Tuning the electron affinity of AlN (P6_3/mmc) by varying the thickness of a film with (0001) faces

At which thickness of a film with (0001) faces does the electron affinity of AlN (P6_3/mmc) come to 2.09 eV, within 0.01 eV? We answered this with PBE calculations in Quantum ESPRESSO. Only 6.3, 8.4, 10.5 and 12.6 Å are available as settings for the runs.

We started at 12.6 Å. This gives 2.04 eV.
Since the first run used an extreme setting and came out too low, the search could only continue in one direction. 10.5 Å was next and gave 2.09 eV.
The result is close enough to 2.09 eV, so no further runs were needed.